# Finding a target density within crystals of space group Fd-3m

We search 12 crystals of space group Fd-3m for one with a density of 6.996 g/cm³ to within 0.300 g/cm³. Candidates are calculated one after another using PBE in VASP 6.6.1. The mean atomic mass of each candidate is already known and is listed below.

| candidate | mean atomic mass (u) |
|---|---|
| BeS | 20.54 |
| Pt | 195.08 |
| RbOs | 137.85 |
| B5As2 | 29.13 |
| ZnC3 | 25.35 |
| Ca4PO | 34.55 |
| SiCl | 31.77 |
| SnTe | 123.16 |
| Hg2Ru2O7 | 65.03 |
| GaCo | 64.33 |
| CsSe | 105.94 |
| NaSr | 55.30 |

Earlier results for crystals of space group Fd-3m show that those with a higher mean atomic mass mostly have a higher density. This tendency guides the choice among the candidates.

The first candidate is CsSe, with a density of 4.587 g/cm³.

The value falls short of the target, so we turn to a higher mean atomic mass and calculate RbOs (137.85 u), which yields 9.918 g/cm³.

From the last two results, a linear estimate suggests a mean atomic mass of about 120.36 u. We therefore calculate SnTe, whose mean atomic mass of 123.16 u is the closest left, and obtain 7.131 g/cm³.

With this result, the crystal sought has been found, after three runs in total.